A crystal with a minimum direct gap of 0.87 eV, within 0.08 eV, was searched for among 14 crystals that contain gallium. To this end, the minimum direct gap was computed with the unnamed code, using PBE, for one candidate at a time.

The following table lists the candidates together with their formation energy, taken from earlier calculations.

| candidate | formation energy (eV/atom) |
|---|---|
| Al2Ga3SbAs4 (Imm2) | −0.33 |
| YGa2N3 (Cmcm) | −0.44 |
| Al2Ga3InN6 (Cm) | −0.62 |
| Ga3InN4 (Amm2) | −0.24 |
| Ga2O3 (C2/m) | −1.82 |
| GaIn2BP4 (Pm) | −0.07 |
| Y2Sc3GaN6 (C2/m) | −1.42 |
| Al2GaAs2P (Imm2) | −0.47 |
| Al3GaIn4O12 (R3) | −2.06 |
| Ga2AsP (C2) | −0.38 |
| YGaIn2N4 (Cm) | −0.35 |
| Y2Sc3GaN6 (R3) | −1.40 |
| GaInSiGeO7 (P1) | −1.93 |
| GaInAsP (P-4m2) | −0.28 |

For crystals that contain gallium, earlier results indicate that the minimum direct gap is mostly smaller when the formation energy is higher. This relation was applied in selecting the candidates.

1. The calculation for Y2Sc3GaN6 (C2/m), chosen as the first candidate, yielded 1.37 eV.
2. The value being above the target, the next candidate was Al2Ga3InN6, which has a higher formation energy (−0.62 eV/atom). It gave 1.67 eV.
3. The value for Al2Ga3InN6 runs against the assumed trend and lies further from the target, which shows that more than the formation energy is involved. Further candidates were considered. A crystal with a higher formation energy was required, since the result was too high. For GaIn2BP4, with −0.07 eV/atom, the calculation yielded 0.21 eV.
4. Fitting a straight line to the last two results pointed to a formation energy of about −0.32 eV/atom. Next was Al2Ga3SbAs4, with −0.33 eV/atom, the nearest available. Result: 0.37 eV.
5. As the value was too low, Al2GaAs2P was taken next because of its lower formation energy of −0.47 eV/atom. A value of 1.54 eV was obtained.
6. According to a linear estimate, the target corresponded to a formation energy of about −0.39 eV/atom. The next candidate was Ga2AsP (−0.38 eV/atom), which gave 0.82 eV.

With this value, the crystal sought was found, and no further candidates were examined.